Which of 9 crystals that contain molybdenum has an elastic constant C13 of 30.18 GPa, within 3.00 GPa? We calculate the elastic constant C13 for one candidate at a time with CHGNet 0.3.0 in the chgnet package.

The following table summarises what earlier calculations tell us about the mean nearest-neighbour distance of each candidate.

| candidate | mean nearest-neighbour distance (Å) |
|---|---|
| MgMoPb2O6 (I4/m) | 2.10 |
| CrMoO6 (P4/mmm) | 1.85 |
| MoTeO6 (P4/mmm) | 1.92 |
| In6MoO12 (R-3) | 2.05 |
| Ga2MoO6 (P4_2/mnm) | 1.96 |
| TiAg2MoO6 (P4/mmm) | 2.07 |
| InAgMo2O8 (I-4) | 1.91 |
| MoTe2O9 (P4/mmm) | 1.92 |
| WMoO6 (P4/mmm) | 1.92 |

Within crystals that contain molybdenum, earlier results show the mean nearest-neighbour distances and elastic constants C13 mostly rising together, with a larger mean nearest-neighbour distance usually meaning a higher elastic constant C13. This is what guides our choice.

Our first choice is In6MoO12. Its elastic constant C13 is 102.05 GPa. That is too high, so next comes a crystal with a smaller mean nearest-neighbour distance: CrMoO6, whose mean nearest-neighbour distance is 1.85 Å. It gives 28.10 GPa. With this result inside the tolerance, the search has found its crystal after two runs.